We search 13 crystals that contain gallium for a band gap of 0.81 eV, within 0.07 eV. Each candidate needs its own calculation. These use r2SCAN in GPAW. The structures used here come from an earlier relaxation with PBE. The mean atomic mass is already known for each candidate. The table lists it.

| candidate | mean atomic mass (u) |
|---|---|
| Sc5Ga2N7 (C2/m) | 33.02 |
| AlGaIn2S6 (P-6m2) | 51.87 |
| ZnAl2Ga2CdO8 (C2/m) | 35.66 |
| AlGa5PN5 (P3m1) | 39.72 |
| Al2GaSbAs2 (I-4m2) | 65.88 |
| ZnGa4CdO8 (C2/m) | 41.76 |
| Ga2Ge2Te5 (Cm) | 102.52 |
| Ga3Ni2 (P-3m1) | 65.31 |
| GaIn2P3 (P3m1) | 65.38 |
| Ta2GaC (P6_3/mmc) | 110.91 |
| AlGaInBN4 (Pm) | 34.80 |
| GaInSb2 (P3m1) | 107.02 |
| Al2GaSbN4 (P3m1) | 37.68 |

For crystals that contain gallium, earlier results link two properties. A higher mean atomic mass mostly comes with a smaller band gap. We pick candidates with this in mind.

1. Al2GaSbN4 is calculated first. Its band gap is 0.00 eV.
2. This is too low. So we pick a crystal with a lower mean atomic mass: Sc5Ga2N7, with 33.02 u. It gives 0.87 eV.

This is the crystal we were looking for. The search stops here.